A target band gap among crystals that contain selenium

Here the target is a band gap of 1.52 eV, within 0.10 eV. There are 12 crystals that contain selenium to choose from. We work through them one at a time with AM05 in VASP. Before these calculations, each crystal structure had been relaxed with PBE.

The known values of mean atomic mass for the candidates are as follows.

| candidate | mean atomic mass (u) |
|---|---|
| Hg5Te3Se2 (R3m) | 154 |
| Zn3CdSe2S2 (P3m1) | 66 |
| RuPbSe4 (Cmmm) | 104 |
| GeBi2Te3Se (Imm2) | 136 |
| Mg8SeS7 (P3m1) | 31 |
| GaAgSeS (Pc) | 72 |
| KFe2Se3 (Cmcm) | 65 |
| Mg6SeS5 (P3m1) | 32 |
| Zn8SeS7 (P3m1) | 52 |
| Hf4SeS7 (R3m) | 85 |
| Na2WSe4 (P-62m) | 78 |
| La2MoSbSe2 (P-4m2) | 109 |

Earlier results for crystals that contain selenium show a pattern. Those with a higher mean atomic mass mostly have a smaller band gap. This guides our choice.

Our first choice is Hg5Te3Se2. The calculation gives 0.00 eV. That is too low. So we pick a crystal with a lower mean atomic mass: Hf4SeS7, whose mean atomic mass is 85 u. It gives 0.50 eV. The result is below the target. We move to Zn8SeS7, with a lower mean atomic mass of 52 u. Its result is 1.49 eV. That matches 1.52 eV. The search ends after three runs.